## Searching crystals of space group I-4m2 for a target formation energy

We look for a crystal with a formation energy of -0.363 eV/atom, give or take 0.020 eV/atom, among 11 crystals of space group I-4m2. The formation energy is computed for one candidate after another, with SevenNet-0 in SevenNet.

Below is the mean nearest-neighbour distance of each candidate, as found in earlier calculations.

```
candidate,mean nearest-neighbour distance (Å)
Al3SbAs2,2.520
InAgAu2,2.966
Ba2MnReSb4,3.025
RbFeNiAs2,2.572
TaAl2Ru,2.782
YNbO4,2.041
In3SbAs2,2.723
Al3Sb2P,2.544
Ga3SbAs2,2.530
HfNiRuSi2,2.448
NiPtSi,2.403
```

To pick the next candidate, it helps that in earlier results for crystals of space group I-4m2, those with a larger mean nearest-neighbour distance mostly had a higher formation energy. First up is NiPtSi, with a formation energy of -0.608 eV/atom. Too low a value calls for a larger mean nearest-neighbour distance. The candidate Al3SbAs2, with 2.520 Å, is calculated next and gives -0.383 eV/atom. That fits the target of -0.363 eV/atom, so this crystal is the answer.